The aim is to find the biaxial strain in the (0001) plane that brings the minimum direct gap of AlInAsP (P3m1) to 1.25 eV, with a tolerance of 0.01 eV. Runs were done with AM05 in VASP. Only a fixed set of settings can be used for the runs, namely -0.75, 0, +0.75 and +1.5 %.

A first calculation was made at +1.5 %, giving 1.12 eV. 0 % was taken next, giving 1.22 eV. This follows because the first run, made at an extreme setting, was too low, so only settings on one side were left.

The linear estimate based on the last two points is about −0.45 %. Since −0.75 % is the nearest setting that can be used, it was run next and yields 1.25 eV. That lies within the tolerance, and no further runs were needed.